To pin down the pressure at which AlH3 (R-3c) had a longitudinal speed of sound of 8.92 km/s, within 0.05 km/s, a series of PBEsol runs was made in VASP 6.6.1. Only a fixed set of settings was available for the simulations: 0, 1.5, 3, 4.5 and 6 GPa.

At 0 GPa, the starting point, the result was 8.09 km/s. Since the first run, at one end of the settings, had landed too low, the remaining candidates all lay on one side of it. The calculation at 3 GPa followed and returned 8.67 km/s. The last two runs, joined by a straight line, pointed to roughly 4.3 GPa. At 4.5 GPa, the closest setting on offer, the result was 8.91 km/s. That settled it. The result lay within the tolerance, and three runs had been enough.